Among 10 crystals with the zinc-blende structure, we calculate the lattice parameter a of one candidate at a time with rev-vdW-DF2 in Quantum ESPRESSO 7.5, looking for one within 0.0700 Å of 5.6054 Å. To guide the search, the mean atomic mass of each candidate is listed below:

| candidate | mean atomic mass (u) |
|---|---|
| SnO | 67.35 |
| BN | 12.41 |
| CdSe | 95.69 |
| GeS | 52.34 |
| GaTe | 98.66 |
| HgF | 109.79 |
| SiC | 20.05 |
| HgS | 116.33 |
| PbO | 111.60 |
| BeS | 20.54 |

Past results for crystals with the zinc-blende structure point the way, since a higher mean atomic mass in these crystals has mostly come with a larger lattice parameter a.

1. Our first calculation, for BN, gives 3.6204 Å.
2. The value lies below the target. A crystal with a higher mean atomic mass should help, so HgF (109.79 u) is next, giving 5.6080 Å.

With this result, the search is over: this is the crystal we wanted, found after two runs.